The search covers 9 crystals of space group I-42m that contain phosphorus. Target: a mean nearest-neighbour distance of 2.20 Å, tolerance 0.02 Å. Each candidate is calculated separately with PBE in VASP 6.6.1. The mean atomic mass of each candidate is already known and is listed below.

| candidate | mean atomic mass (u) |
|---|---|
| Cr3P | 46.74 |
| In4As3P | 89.38 |
| K3PS4 | 34.56 |
| NiSi3P4 | 33.36 |
| Li3PTe4 | 70.27 |
| Ag3PS4 | 60.35 |
| Li3PSe4 | 45.96 |
| Li3PS4 | 22.50 |
| KNa2PS4 | 30.54 |

For crystals of space group I-42m that contain phosphorus, earlier results show that those with a higher mean atomic mass mostly have a larger mean nearest-neighbour distance. The next candidate is chosen on this basis. In4As3P is calculated first. Its mean nearest-neighbour distance is 2.63 Å. Since the value exceeds the target, KNa2PS4 is chosen next for its lower mean atomic mass of 30.54 u. Result: 2.41 Å. The result is above the target, so the next candidate has a lower mean atomic mass: Li3PS4, at 22.50 u. It gives 2.21 Å. This crystal is the one sought. The search is complete.